For MgSc6HfO12 (C2), which share of Sc replaced by In brings the volume per atom to 14.321 Å³? We accept a result within 0.070 Å³. Calculations are done with PBE, using VASP 6.6.1. Runs are possible only at 0, 33.3, 50, 83.3 and 100 %.

The search begins at 83.3 %, where the value is 15.153 Å³. The value is too high. We do not yet know the direction, so we try 33.3 %. This gives 14.531 Å³. That moved toward the target but did not reach it. We continue to 0 %, which gives 14.193 Å³. The neighbours 0 % and 33.3 % enclose the target of 14.321 Å³. Still, neither result is within the tolerance. The best available setting is 0 %, with 14.193 Å³. A linear estimate places the target at roughly 13 %.